**Search over strain along [100] under uniaxial stress for a chosen mean nearest-neighbour distance of HfSiC2 (P-4m2)**

The question is which strain along [100] under uniaxial stress brings the mean nearest-neighbour distance of HfSiC2 (P-4m2) to 1.984 Å, within 0.001 Å. Each run uses PBEsol in VASP. Available settings for runs: -3, -2, -1 and 0 %, and none in between.

A first calculation at −3 % yields 1.972 Å. The current value is too low. As stretching a crystal usually moves its atoms apart, the search steps to −1 % and obtains 1.984 Å. This is within tolerance of the target, 1.984 Å, and the search ends after two runs.